Among 12 crystals of space group P1 that contain phosphorus, we look for a density of 3.79 g/cm³, allowing a tolerance of 0.20 g/cm³. The density is computed with MACE-MPA-0 in MACE 0.3.16, one candidate at a time.

The mean atomic mass of each candidate is already known and is listed below.

```
candidate       mean atomic mass (u)
TaNb3P4                         72.9
Si2As3PO14                      26.8
Hg2GeSnSb3P                    123.6
AlGa3InBP6                      45.6
Al5Sb2AsP2                      51.5
Bi6Sb2AsPCl2O8                  90.1
AlGaIn2As2P2                    67.3
Al2Ga4As3P3                     54.2
Al5Sb3AsP                       60.6
Ga6In2SbAsP6                    64.4
AlInP6O18                       23.7
BPSO3                           20.3
```

Among crystals of space group P1 that contain phosphorus, a higher mean atomic mass has mostly gone together with a higher density in earlier results, and the choice of candidates is guided by this.

For BPSO3, the first candidate, the density comes out as 2.53 g/cm³. This is too low, so a crystal with a higher mean atomic mass comes next: AlGa3InBP6, whose mean atomic mass is 45.6 u. It gives 3.79 g/cm³. This crystal matches the target of 3.79 g/cm³ within the tolerance and is the one that was looked for.